For Cd6Te3Se2S (Cm), the volume per atom should reach 31.897 Å³, give or take 0.030 Å³. The setting varied is the biaxial strain in the (001) plane, and each run uses PBE in Quantum ESPRESSO. Runs are available only at the following settings: -2.25, -1.5, -0.75 and 0 %.

The first calculation is done at 0 % and comes out at 32.335 Å³. Going to -1.5 % is the natural next step, because the value is too high and stretching a crystal usually gives it more volume. The run at -1.5 % gives 31.905 Å³. This is close enough to 31.897 Å³, so no further runs are needed.